The task is to pick, from 12 sheets that contain sulfur, the one whose electron affinity is 5.41 eV within 0.07 eV. We work through the candidates one by one, using rev-vdW-DF2 in CP2K 2026.2. The following table collects the band gap of each candidate from earlier calculations.

| candidate | form | band gap (eV) |
|---|---|---|
| WSeS | 3 layers | 1.157 |
| ZrHf3SeS7 | single layer | 0.967 |
| ZnAl2S4 | single layer | 1.555 |
| WS2 | turned 180°, S over W | 1.415 |
| WMoS4 | 2 layers | 1.214 |
| PtSnSe3S | 2 layers | 0.561 |
| GeSnS4 | 2 layers | 0.956 |
| WTeS | 2 layers | 0.989 |
| W2SeS3 | single layer | 1.851 |
| W2MoSe2S4 | single layer | 1.698 |
| TiS3 | 2 layers | 0.289 |
| ZrSeS | 3 layers | 0.545 |

When we look at earlier results for sheets that contain sulfur, a larger band gap tends to go with a smaller electron affinity. That gives us a sensible way to choose.

The first candidate is WTeS, and its electron affinity comes out as 4.83 eV. To bring the value up toward the target, we try ZrSeS, with a smaller band gap of 0.545 eV. The result is 5.41 eV. We are now close enough to the target of 5.41 eV, and this crystal is the one we wanted.